Problem: which of the 9 crystals of three elements has an effective hole mass of 0.14 mₑ, to within 0.03 mₑ? The effective hole mass is calculated with MN15-L in VASP, one candidate at a time. All structures were first relaxed using r2SCAN.

The candidates and their band gaps, as found in earlier calculations, are given in the table.

```
candidate,structure,band gap (eV)
Al4GaSb5,I-4,1.33
Al4SbAs3,Amm2,1.15
PbTiO3,cubic perovskite,2.23
Mg2PbS3,P-3m1,1.59
BaPtS3,P6_3/mmc,1.16
MgHgTe2,P3m1,0.61
In3AsP2,I-4m2,0.88
ScAlO3,R-3c,5.18
Al4GaAs5,I-4,1.79
```

Earlier results for crystals of three elements show that those with a larger band gap mostly have a larger effective hole mass. This guides the choice. Candidate 1 is PbTiO3, with an effective hole mass of 0.44 mₑ. The result is too high, so a crystal with a smaller band gap comes next: BaPtS3, with a band gap of 1.16 eV. It gives 1.17 mₑ. For BaPtS3 the value moved the wrong way, so the band gap is clearly not the only factor. The search carries on. Since the value exceeds the target, we choose a smaller band gap: MgHgTe2 (0.61 eV), which gives 0.16 mₑ. We have found the crystal matching 0.14 mₑ, after three runs.